**Locating a chosen longitudinal speed of sound among crystals of three elements**

Calculations with r2SCAN, carried out in the unnamed plane-wave code for one candidate after another, are used to find which of 10 crystals of three elements has a longitudinal speed of sound of 7.39 km/s within 0.10 km/s.

For every candidate the volume per atom is already known from earlier calculations. The table below collects these values.

```json
[
  {"candidate": "In5Bi2P3 (I-4m2)", "volume per atom (Å³)": 30.37},
  {"candidate": "ZnGeP2 (I-42d)", "volume per atom (Å³)": 19.90},
  {"candidate": "Sc2GaCo (P4/mmm)", "volume per atom (Å³)": 17.26},
  {"candidate": "Cd5PbS6 (C2/m)", "volume per atom (Å³)": 21.27},
  {"candidate": "Al2CoNi (Heusler)", "volume per atom (Å³)": 11.70},
  {"candidate": "TaMo2N3 (P-62m)", "volume per atom (Å³)": 10.32},
  {"candidate": "W2MoN3 (P-6m2)", "volume per atom (Å³)": 10.18},
  {"candidate": "ThK2F6 (P-62m)", "volume per atom (Å³)": 15.82},
  {"candidate": "NbAl10W (P312)", "volume per atom (Å³)": 15.54},
  {"candidate": "Y2InCu (P4/mmm)", "volume per atom (Å³)": 24.13}
]
```

Earlier results for crystals of three elements show that those with a larger volume per atom mostly have a lower longitudinal speed of sound. This trend guides the choice of candidates.

1. For Y2InCu, the first candidate, the calculation gives 4.32 km/s.
2. With the last value too low, TaMo2N3 is taken next, as its volume per atom (10.32 Å³) is smaller. The calculation yields 7.42 km/s.

This crystal is the one sought, and the search ends after two runs.